Matching a target elastic constant C44 within crystals that contain magnesium

Aim: find which of 12 crystals that contain magnesium has an elastic constant C44 of 139.11 GPa, within 3.00 GPa. The elastic constant C44 is calculated with PET-OMat-S in UPET 0.3.1, one candidate at a time.

For each candidate, earlier calculations provide the volume per atom. These values are listed below.

| candidate | structure | volume per atom (Å³) |
|---|---|---|
| MgBe3Se2S2 | R3m | 17.9 |
| Mg3SbH3 | Pm-3m | 20.7 |
| Mg4TiSiO8 | P3m1 | 11.2 |
| MgZn5Te3Se3 | P3m1 | 27.2 |
| MgPb2SeS2 | P-3m1 | 24.7 |
| MgTe | R3m | 34.5 |
| MgCu4SeS4 | R3m | 19.3 |
| Mg7Te5Se2 | R3m | 32.3 |
| LaMg2Zn2 | I4/mmm | 23.2 |
| MgCoO2 | R-3m | 9.7 |
| Mg4MnN4 | P-43m | 12.5 |
| MgO | rock salt | 9.6 |

Earlier results for crystals that contain magnesium show a trend. Those with a larger volume per atom mostly have a lower elastic constant C44. This guides the choice of candidates. The search starts with MgCu4SeS4. Result: 8.84 GPa. The last result is too low, so the search moves to a smaller volume per atom. MgO (9.6 Å³) gives 140.00 GPa. The result is within the tolerance. This crystal is the answer. The search took two runs.